The minimum direct gap of crystals that contain calcium and the search for a wanted value

Among 11 crystals that contain calcium, the task is to identify a crystal whose minimum direct gap equals 4.7 eV within 0.2 eV. Each candidate in turn is calculated with DD-RSH-CAM in VASP. Before these calculations, the structures were relaxed with a different method, r2SCAN. The following table gives the mean atomic mass of each candidate, which is known beforehand.

| candidate | mean atomic mass (u) |
|---|---|
| SrCa2P2 (P-3m1) | 45.9 |
| Ca2MgO3 (P-3m1) | 25.4 |
| Sr2CaSe3 (P-3m1) | 75.4 |
| Ca2CdO3 (P-3m1) | 40.1 |
| Ca2SeS (P-4m2) | 47.8 |
| Ba2Na4SrCaBi4 (C2/m) | 110.9 |
| SrCa2Se3 (P-3m1) | 67.4 |
| Ca3HfSnO7 (I4mm) | 44.1 |
| SrCa2S3 (P-3m1) | 44.0 |
| SrCa2As2 (P-3m1) | 63.5 |
| Ca2SeS (R-3m) | 47.8 |

Earlier results for crystals that contain calcium indicate that a higher mean atomic mass mostly goes together with a smaller minimum direct gap. The choice of candidates was based on this.

For Ca2MgO3, the first candidate, the minimum direct gap is 7.6 eV. With the result too high, SrCa2As2 is chosen next for its higher mean atomic mass of 63.5 u. It gives 2.5 eV. As this is below the target, the next candidate is Ca2CdO3, whose mean atomic mass of 40.1 u is lower. Its calculation yields 5.5 eV. A linear estimate from the two most recent results places the target near a mean atomic mass of 46.3 u. Among the crystals left, SrCa2P2, with 45.9 u, is closest and yields 3.0 eV. By a linear estimate from the last two runs, the target lies at a mean atomic mass of about 42.0 u. The calculation for the nearest remaining candidate, SrCa2S3 with 44.0 u, gives 4.8 eV. This value meets the target within the tolerance, so this crystal is the one being looked for.